## Finding the pressure that gives MoP (WC type) a target elastic constant C13

The study seeks the pressure at which MoP (WC type) has an elastic constant C13 of 216.93 GPa, within 2.00 GPa. We run PET-OMAD-S in UPET to find it. Runs are available at 0, 2, 4, 6 and 8 GPa and at no other setting.

The search begins at 0 GPa, which gives 185.69 GPa. With the first run at an end setting already too low, the search continues in the one direction left open. It tries 2 GPa and obtains 193.25 GPa. The last two runs define a straight line that hits the target at about 8.3 GPa. We calculate at the nearest available setting, 8 GPa, which gives 215.95 GPa. That meets the target of 216.93 GPa within the tolerance, and the search stops after three runs.